Search among 10 crystals that contain platinum for a Grüneisen parameter of 1.795 within 0.030, calculating one candidate at a time with PBEsol in Quantum ESPRESSO.

Bulk modulus for each candidate, from earlier calculations:

| candidate | structure | bulk modulus (GPa) |
|---|---|---|
| NaPt2 | cubic Laves | 143.46 |
| LiPt | WC type | 129.83 |
| LiIn2Pt | Heusler | 99.37 |
| Cu6AuPt | Fm-3m | 190.64 |
| LiPt3 | Cu3Au type | 215.38 |
| LiAl2Pt | Heusler | 134.27 |
| Pt3Sn | Cu3Au type | 233.33 |
| In2Pt | antifluorite | 109.02 |
| K2Pt | antifluorite | 17.70 |
| Ni3PtSi8 | Pm-3m | 156.41 |

Earlier results for crystals that contain platinum show that those with a higher bulk modulus mostly have a larger Grüneisen parameter. This guides the choice. LiPt first: 1.547. The result is too low, so NaPt2 follows, its bulk modulus higher at 143.46 GPa. Result 1.787. That meets the target. The search ends with this crystal after two runs.